**Search among crystals of three elements for a target effective hole mass**

Among 12 crystals of three elements, one with an effective hole mass of 0.52 mₑ within 0.05 mₑ is searched for. Each candidate is calculated in turn with r2SCAN using VASP. The band gap of each candidate is known from earlier calculations and is listed below.

```
candidate          band gap (eV)
KSnSb (P6_3mc)               0.5
AlBiO3 (P6_3/mmc)            1.8
LuBO3 (R-3c)                 5.7
CsBe4P3 (P4/mmm)             1.2
ScInN2 (P4/nmm)              0.9
SrClF (P4/nmm)               6.5
Al6GaP7 (Cm)                 1.9
Ca4As2O (I4/mmm)             1.6
TiGe3O8 (P2/m)               1.8
V2Zn3O8 (Cmce)               3.0
B4AsP3 (P-43m)               1.4
Sc2ZnO4 (R3m)                3.2
```

The choice is guided by a trend seen in earlier results for crystals of three elements: the band gap and the effective hole mass mostly rise together. The first candidate is AlBiO3, with an effective hole mass of 1.21 mₑ. The result is too high. KSnSb, whose band gap is smaller at 0.5 eV, follows and gives 0.29 mₑ. A straight line through the last two points meets the target at a band gap of about 0.8 eV. The nearest remaining crystal is ScInN2 (0.9 eV), which gives 0.51 mₑ. This crystal is therefore the one that was sought, and the search ends.